## A search over crystals that contain arsenic for a given estimated Vickers hardness

Among 11 crystals that contain arsenic, one is sought with an estimated Vickers hardness of 4.99 GPa, within 0.20 GPa. Since each estimated Vickers hardness must be calculated with PET-OMat-S in UPET, the candidates are taken one by one.

The following table gives the formation energy of the candidates, as obtained in earlier calculations.

```
candidate             formation energy (eV/atom)
AlGa5Sb3As2P (Pm)                        -0.2250
GaIn4As5 (Imm2)                          -0.2454
Al2GaAsN2 (Imm2)                         -0.6990
Al3In3Sb2AsP3 (Pmm2)                     -0.2705
Al2GaAsN2 (I-4m2)                        -0.5386
InBAsP (Pmm2)                             0.1258
Al5InAs5P (Cm)                           -0.4508
AlGa3SbAsP2 (Pm)                         -0.3129
AlGa2AsP2 (Imm2)                         -0.4456
GaInAs2 (P-4m2)                          -0.2642
Ga4In2As3P3 (P3m1)                       -0.2771
```

Earlier results for crystals that contain arsenic show that those with a higher formation energy mostly have a lower estimated Vickers hardness. This guides the choice of the next candidate. The first candidate is AlGa3SbAsP2, and its estimated Vickers hardness comes out as 5.77 GPa. The result exceeds the target. The next candidate therefore has a higher formation energy: AlGa5Sb3As2P (-0.2250 eV/atom), which gives 5.06 GPa. The result falls within the tolerance, and the search among the crystals stops here after two runs.